I wanted to find the biaxial strain in the (111) plane at which SrTiO3 (cubic perovskite) had a mean nearest-neighbour distance of 2.052 Å, to within 0.002 Å, and ran LDA calculations in Quantum ESPRESSO to find it. The calculations could only be run at -3, -2, -1 and 0 %.

My first run was at 0 %. It gave 2.089 Å. The result so far was too high, and stretching a crystal usually moves its atoms apart. That pointed to -2 % as the next setting, which gave 2.065 Å. The last two runs, joined by a straight line, pointed to about -3.1 %. The closest setting I could use was -3 %, and it gave 2.053 Å. That matched the target of 2.052 Å within the tolerance, so I stopped.